At which thickness of a film with (010) faces does the electron affinity of AlGa2N3 (Imm2) come to 3.685 eV? The tolerance is 0.020 eV. Runs are done with r2SCAN in GPAW. The input structures had been relaxed with PBE first. The choice is limited to 4.8, 9.5, 14.3 and 19.1 Å. Runs at other settings are not possible.

The search starts at 4.8 Å, which gives 3.966 eV.

An extreme setting was used for the first run. The value it gave was too high. The search can only move one way from there. 14.3 Å came next. It gave 3.646 eV.

The target lies between the results at 4.8 Å and 14.3 Å. The next run is at 9.5 Å, between the two. It gives 3.686 eV.

This lies within the tolerance. The search ends.